How the strain along [001] under uniaxial stress sets the density of GaInCu2O4 (Pmma)

We look for the strain along [001] under uniaxial stress that brings the density of GaInCu2O4 (Pmma) to 6.044 g/cm³, with a tolerance of 0.009 g/cm³. The calculations use PBE as implemented in VASP. Runs are only possible at the following settings: 0, +1.5, +3 and +4.5 %.

We start at 0 %, which gives 6.065 g/cm³.

It is well established that stretching a crystal usually lowers its density. With the current value too high, the sensible next choice is +1.5 %, and it yields 6.019 g/cm³. This search finds no suitable setting. The closest result is 6.065 g/cm³, from 0 %, and it belongs to the neighbouring pair 0 % and +1.5 %, whose results lie on either side of the target of 6.044 g/cm³ without either being within the tolerance. A straight line between them reaches the target at roughly +0.7 %.